Task for Ca2SiO4 (Pnma): tune the biaxial strain in the (001) plane until the volume per atom hits 12.845 Å³, within 0.040 Å³. All runs use PBEsol in VASP. The only settings we can calculate are -4.5, -3, -1.5 and 0 %.

We begin with 0 %, which yields 13.643 Å³. So far the value is too high, and stretching a crystal usually gives it more volume. This points to -3 % as the next setting. It gives 13.129 Å³. We fit a straight line to the last two runs, which hits the target near -4.7 %. The run at -4.5 %, closest to that, gives 12.872 Å³. That is within the tolerance. The search takes three runs in total.